## Search over biaxial strain in the (0001) plane for a chosen density of Al4Te2SeS (P3m1)

Which biaxial strain in the (0001) plane gives Al4Te2SeS (P3m1) a density of 3.895 g/cm³, within 0.010 g/cm³? Each run is a CHGNet 0.3.0+D3(BJ) calculation in the chgnet package. Calculations can be done at -3, -1.5, 0, +1.5 and +3 % only.

First run at +1.5 %: 3.823 g/cm³. The last result is too low, and stretching a crystal usually lowers its density. The next run therefore uses −1.5 % and gives 3.971 g/cm³. Drawing a straight line through the last two results gives about 0.0 %. 0 % is the nearest setting and yields 3.889 g/cm³. That is near enough to 3.895 g/cm³, so the search ends after three runs.

All runs described above are listed below in the order in which they were made.

| strain (%) | density (g/cm³) |
|---|---|
| 1.5 | 3.823 |
| −1.5 | 3.971 |
| 0 | 3.889 |